In this example we search for a value of the isotropic strain. At that value, the width of the top valence band of ZrS2 (CdI2 type) should be 1.61 eV, give or take 0.01 eV. We use r2SCAN+rVV10 in the unnamed code for every run. Keep in mind that only a few settings are available. They are -1.92, -0.27, 0, +5.5 and +5.97 %.

The first run is at 0 %. It gives 1.97 eV. This value is too high. One run does not tell us which way to go. So we make a second run at +5.5 %, which gives 1.60 eV.

That is what we wanted. The target of 1.61 eV is reached within the tolerance, and the search ends after two runs. Interpolating between our results gives a more precise estimate. The value 1.61 eV would be reached at roughly +5.351 %.